## Maximum zone-centre phonon frequency without LO shift across crystals that contain bismuth: a targeted search

Target: a maximum zone-centre phonon frequency without LO shift of 225.2 cm⁻¹ ± 20.0 cm⁻¹. Candidates: 13 crystals that contain bismuth. Method: WC, SIESTA 5.4.2, one candidate per run.

The volume per atom of each candidate is known from earlier calculations and is listed below.

| candidate | structure | volume per atom (Å³) |
|---|---|---|
| K4CdBi2 | R-3m | 45.575 |
| LuBi | rock salt | 28.933 |
| TiCoBi | half-Heusler | 17.720 |
| LiHg2Bi | Heusler | 23.272 |
| CuBiNF | P3m1 | 16.988 |
| BaInBi | P6_3/mmc | 36.667 |
| CuHg2Bi | Heusler | 21.273 |
| CaMg2Bi2 | P-3m1 | 29.935 |
| Ba2BiSbO6 | R-3 | 15.930 |
| Cs2AuBiBr6 | P4/mmm | 36.286 |
| AgBiS2 | R-3m | 21.447 |
| Sr3Bi2O8 | R-3m | 16.882 |
| BiVO4 | P-4m2 | 11.713 |

Within crystals that contain bismuth, the volume per atom and the maximum zone-centre phonon frequency without LO shift have so far tended to move in opposite directions, those with a larger volume per atom mostly having a lower maximum zone-centre phonon frequency without LO shift. This informs the selection.

The search starts with Sr3Bi2O8, which gives 700.0 cm⁻¹. Above target. Next: BaInBi, larger volume per atom (36.667 Å³). Result: 117.6 cm⁻¹. Joining the two latest results by a straight line places the target near a volume per atom of 33.012 Å³. CaMg2Bi2, with 29.935 Å³, is the nearest remaining candidate and yields 230.6 cm⁻¹. The result matches the target of 225.2 cm⁻¹, so this crystal is the one looked for, found after three runs.